LaAlO3 (cubic perovskite): setting the volume per atom by means of share of La replaced by Lu

The aim is to find the share of La replaced by Lu at which the volume per atom of LaAlO3 (cubic perovskite) reaches 10.04 Å³, within 0.05 Å³. This is determined by calculations with HSE06 in the unnamed code. Runs can be carried out at 0, 25, 50, 75 and 100 % only.

At 0 %, the starting point, the calculation returns 10.77 Å³. At the extreme setting used first, the computed value is too high. The remaining settings lie on a single side, and 25 % is taken next. It gives 10.52 Å³. On a linear estimate from the last two runs, the target lies near 73 %. The closest setting available is 75 %, and the result there is 10.01 Å³. As this lies within the tolerance, the search terminates here.